## Density of HfCo2Si2 (I4/mmm) as a function of pressure

This entry determines the pressure at which HfCo2Si2 (I4/mmm) attains a density of 9.30 g/cm³, within a tolerance of 0.03 g/cm³. The calculations use PET-MAD-S 1.6 and were run in UPET 0.3.1. Calculations can be performed only at the following settings: 0, 4, 8, 12 and 16 GPa.

The search begins at 0 GPa, where the value obtained is 8.96 g/cm³.
The value obtained so far is too low. Since pressure raises the density, the next run is made at 8 GPa, which gives 9.31 g/cm³.
This result agrees with the target of 9.30 g/cm³ within the tolerance, and the search ends after two runs.
If one interpolates between the runs, the setting for exactly 9.30 g/cm³ is about 7.77 GPa.